# Selection of a crystal with a target band gap from crystals of space group Ima2 that contain sulfur

The question addressed here is which of 8 crystals of space group Ima2 that contain sulfur has a band gap of 1.35 eV, within 0.06 eV. The band gap is calculated with PBE in VASP, one candidate at a time. The mean atomic mass of each candidate is already known and is listed below.

| candidate | mean atomic mass (u) |
|---|---|
| Cd2SeS | 84 |
| Sn2SeS3 | 69 |
| CdZnS2 | 60 |
| Mg2SeS | 40 |
| Sn2TeS3 | 77 |
| Ge2TeS3 | 62 |
| Zn2SeS | 60 |
| Mo2TeS3 | 69 |

Within crystals of space group Ima2 that contain sulfur, earlier results show a smaller band gap mostly accompanying a higher mean atomic mass, which guides the selection.

For Mg2SeS, the first candidate, the calculated band gap is 2.68 eV.

The result lies above the target. Moving to a higher mean atomic mass, the next candidate is CdZnS2, at 60 u, and it gives 1.34 eV.

CdZnS2 meets the target with 1.34 eV, after two runs.